A search among films that contain iodine for a given electron affinity

We look among 8 films that contain iodine for one with an electron affinity of 2.859 eV, within 0.050 eV. The electron affinity is calculated for one candidate at a time, with HSEsol in VASP 6.6.1. The structures come from an earlier relaxation with PBE. The band gap of the candidates, from earlier calculations, is listed below.

```
candidate     crystal structure                     film  band gap (eV)
BiSeI(010)                 Pnma                    6.3 Å           2.10
CsTlI2(110)                   –  11 Å, Tl at the surface           3.57
KI(110)               CsCl type                   12.3 Å           3.94
CsKI2(110)                    –   11 Å, K at the surface           4.23
CsPbI3(010)                Pnma                    4.9 Å           3.81
CsRbI2(110)                   –  11 Å, Rb at the surface           4.27
Y3C2I(11-20)              P-3m1                    5.6 Å           0.28
CsI(110)                      –  11 Å, Cs at the surface           4.38
```

Among films that contain iodine, those with a larger band gap mostly have a smaller electron affinity, according to earlier results. The search uses this trend.

1. The search begins with CsRbI2(110), which gives 1.783 eV.
2. Since the value is too low, we try BiSeI(010). Its band gap of 2.10 eV is smaller. The result is 4.029 eV.
3. The last two results suggest, by a linear estimate, a band gap of about 3.23 eV. CsTlI2(110) is closest among those left, at 3.57 eV. It yields 2.874 eV.

This is the crystal sought. In total, three runs were made.